# Choosing the biaxial strain in the (001) plane for a desired density in HfZn2 (cubic Laves)

This section determines the biaxial strain in the (001) plane for which HfZn2 (cubic Laves) attains a density of 11.38 g/cm³, to within 0.02 g/cm³, using LDA calculations in SIESTA. For this question, the available settings are -0.8, 0, +0.8 and +1.6 %. Runs at any setting in between cannot be made.

The search begins at 0 %, where the result is 11.48 g/cm³. Stretching a crystal usually lowers its density, as is known from physics. With the current value too high, this fixes the side on which the next setting lies, and +1.6 % was therefore run. Its result was 11.25 g/cm³. By a linear estimate from the two most recent runs, the target lies at about +0.70 %. The calculation at the nearest available setting, +0.8 %, gives 11.37 g/cm³. This result lies close enough to the target, so no further runs are needed.

The runs discussed so far are summarised in the table below, which keeps the order in which they were performed.

```
strain (%)  density (g/cm³)
0                     11.48
1.6                   11.25
0.8                   11.37
```